## Determination of the share of S replaced by Cl that yields a prescribed lattice parameter c in WMoS4 (P-6m2)

At which share of S replaced by Cl does the lattice parameter c of WMoS4 (P-6m2) come to 12.463 Å, within 0.010 Å? This is determined below with CHGNet 0.3.0+D3(BJ) in the chgnet package. The settings considered here are restricted to 0, 2.78, 6.25 and 25 %.

An initial run is made at 0 % and results in 12.227 Å.

The first calculation used the setting at one end of the range and gave a value below the target. The search was accordingly restricted to the remaining side, where 2.78 % yielded 12.257 Å.

A straight line through the last two runs reaches the target at about 21.9 %. The nearest available setting, 25 %, gives 12.462 Å.

The target is thus reached within the tolerance, and the search was completed after three runs.